This section determines the strain along [1-100] under uniaxial stress at which AlGa2BAs4 (P3m1) attains a density of 4.699 g/cm³, with a tolerance of 0.006 g/cm³. All runs use PBE in VASP. The settings open to calculation are -4.5, -3, -1.5 and 0 %.

A first calculation at 0 % gives 4.663 g/cm³.

The value so far is too low. It is known that stretching a crystal usually lowers its density. The next setting is therefore -1.5 %, on the side this points to. It gives 4.702 g/cm³.

This value is close enough to the target of 4.699 g/cm³. No further run is needed.

The exact target of 4.699 g/cm³ would lie at roughly -1.38 %, by interpolation between the runs.